Biaxial strain in the (0001) plane as a means of setting the maximum zone-centre phonon frequency without LO shift of HfC (P6_3mc)

The aim is to find, by calculation with PBE in the unnamed plane-wave code, the biaxial strain in the (0001) plane for which the maximum zone-centre phonon frequency without LO shift of HfC (P6_3mc) equals 655.32 cm⁻¹ within 0.50 cm⁻¹. Calculations are available at -1.5, -1, -0.5 and 0 % and at no other settings.

At -1.5 %, the starting point, the result is 659.03 cm⁻¹.

The first run was placed at one end of the range of settings, and its result came out too high. Only settings on one side are left to try, so the search moves to -1 %, which gives 655.67 cm⁻¹. That is close enough to the target of 655.32 cm⁻¹, so no further run is needed.